Search among films with (11-20) faces for a specified ionisation energy

Which of 10 films with (11-20) faces has an ionisation energy of 4.480 eV, to within 0.050 eV? Candidates are calculated one after another with revPBE in GPAW. The calculations start from structures that had already been relaxed at the PBE level. The band gap of each candidate is known from earlier calculations and is listed below.

```
candidate,crystal structure,film,band gap (eV)
GaInAsN(11-20),P3m1,7.4 Å,0.3
GaInP2(11-20),P3m1,6.1 Å,1.2
Mg2Zn8Te5S5(11-20),–,"8 Å, Te at the surface",2.4
KNaCl2(11-20),R-3m,6.4 Å,4.1
GaAlSb2(11-20),R3m,4.4 Å,1.3
MgHgS2(11-20),R3m,8.3 Å,1.8
Zn3CdS4(11-20),–,"8 Å, S at the surface",2.4
Hg2TeSe(11-20),P3m1,9.1 Å,0.8
AlInAsP(11-20),R3m,10.3 Å,1.0
CaClF(11-20),P6_3/mmc,3.9 Å,5.6
```

In earlier results for films with (11-20) faces, those with a larger band gap have, for the most part, a higher ionisation energy. The selection of candidates takes this into account. The search begins with CaClF(11-20), for which the calculated ionisation energy is 7.966 eV. That is too high, so the next candidate has a smaller band gap: GaInAsN(11-20), at 0.3 eV. It gives 4.507 eV. This lies within the tolerance around the target of 4.480 eV, so this crystal is the one sought. The search required two runs.